This section determines the biaxial strain in the (001) plane at which the density of IrRu3O8 (C2/m) reaches 7.790 g/cm³, within 0.007 g/cm³. The question is answered by calculations with BLYP in SIESTA. Results can be obtained at -1.5, -0.75, 0, +0.75 and +1.5 %, and at no other settings.

An initial calculation at 0 % yields 7.755 g/cm³. It is known that stretching a crystal usually lowers its density. As the value at this stage is too low, the search proceeds to -0.75 %, which gives 7.791 g/cm³. The target is thereby reached within the tolerance, and the search closes after two runs. The exact target of 7.790 g/cm³ would, according to interpolation between the runs, be attained at about -0.729 %.